## Tuning the minimum direct gap of AlGa2InO6 (Cm) by biaxial strain in the (001) plane

Target: a minimum direct gap of 2.371 eV for AlGa2InO6 (Cm), within 0.010 eV. The setting varied is biaxial strain in the (001) plane, and the minimum direct gap is calculated with PBEsol using Quantum ESPRESSO. Only the following settings can be checked: 0, +0.5, +1 and +1.5 %.

First, at 0 %: 2.444 eV. Run one was made at the end of the range and returned too high a value. That leaves settings on one side only. +1 % comes next and gives 2.286 eV.

From the last two points, a linear estimate places the target at about +0.46 %. The run at +0.5 %, the closest setting, returns 2.367 eV. The result meets the target (2.371 eV) within tolerance. Search complete.